Finding the thickness of a film with (11-20) faces that gives GaAlN2 (P3m1) the mean nearest-neighbour distance we want

Here is how I looked for the thickness of a film with (11-20) faces that brings the mean nearest-neighbour distance of GaAlN2 (P3m1) to 1.8436 Å, within 0.0002 Å. All runs used PBEsol in Quantum ESPRESSO 7.5. The setup allows runs at 4.7, 6.3, 7.9 and 9.4 Å, but not at any other setting.

The first run, at 4.7 Å, gave 1.8430 Å. After the first result came back too low at an end of the range, the search could only go one way. 7.9 Å was next in line and returned 1.8609 Å. The results at 4.7 Å and 7.9 Å bracket the target, so 6.3 Å came next. That gave 1.8435 Å. With that, the target of 1.8436 Å is met within the tolerance, and the search is done.